The target is a volume per atom of 14.79 Å³ for Ba2GeO4 (I4/mmm), with a tolerance of 0.01 Å³. The strain along [001] under uniaxial stress is varied between runs, each calculated with r2SCAN in the unnamed code. At settings other than -1, 0, +1 and +2 %, no runs could be done.

The calculation at 0 % serves as a starting point and gives 14.85 Å³. The current result is too high, and stretching a crystal usually gives it more volume. This fixes the side on which the next setting is chosen. At −1 % the calculation gives 14.79 Å³. Since this value satisfies the tolerance, the search terminates after two runs.